Finding the biaxial strain in the (001) plane that gives BPO4 (I-4) the wanted minimum direct gap

This entry tracks the search for the biaxial strain in the (001) plane that brings the minimum direct gap of BPO4 (I-4) to 8.43 eV, within 0.01 eV, using r2SCAN calculations in GPAW. The available runs cover 0, +0.5, +1 and +1.5 %, and nothing in between or beyond.

The search begins at +1.5 %, with a result of 8.34 eV. At the end of the range, the first run gave a value that is too low. That leaves settings on one side only. Next is +1 %, which gives 8.39 eV. A linear estimate from the last two runs points to about +0.60 %. We use +0.5 %, the closest setting available, and get 8.43 eV. It is within the tolerance, so the search is done after three runs.